We search 14 crystals that contain zinc for a mean nearest-neighbour distance of 2.43 Å, allowing 0.03 Å. One candidate at a time is calculated with CHGNet 0.3.0+D3(BJ) in the chgnet package. The following table gives the known mean atomic mass for every candidate.

```
candidate	structure	mean atomic mass (u)
ZnS	P6_3mc	48.7
Zn2SiSnO6	R3	37.4
MgZn3O4	Cm	35.6
ZnH6C2	P2_1/c	10.6
MgZnSeS	R3m	50.2
ZnSeO4	P2/c	34.7
ZnS	R3m	48.7
ZnSe	zinc blende	72.2
Mg3Zn5O8	Imm2	33.0
Ta2ZnO6	C2/m	58.1
ZnPbI4	P3m1	130.0
ZnCdSeS	P3m1	72.2
MgZn2CdO4	Amm2	41.4
MgZnTe2	R3m	86.2
```

Earlier results hold a useful trend for crystals that contain zinc. Their mean nearest-neighbour distances mostly rise with their mean atomic masses, so a higher mean atomic mass points to a larger mean nearest-neighbour distance, and this guides the choice.

1. The calculation for ZnS (P6_3mc), the first candidate, gives 2.33 Å.
2. This is too low, so the next candidate has a higher mean atomic mass: Ta2ZnO6, at 58.1 u. It gives 1.89 Å.
3. The rule of thumb fails for Ta2ZnO6, whose result moved away from the target. The mean atomic mass is therefore not the only thing that counts. Since the value is too low, we pick MgZnTe2 with its higher mean atomic mass (86.2 u) and obtain 2.68 Å.
4. The result is too high. With a lower mean atomic mass of 72.2 u, ZnSe is next and gives 2.45 Å.

The match is within the tolerance, so the search over crystals is complete.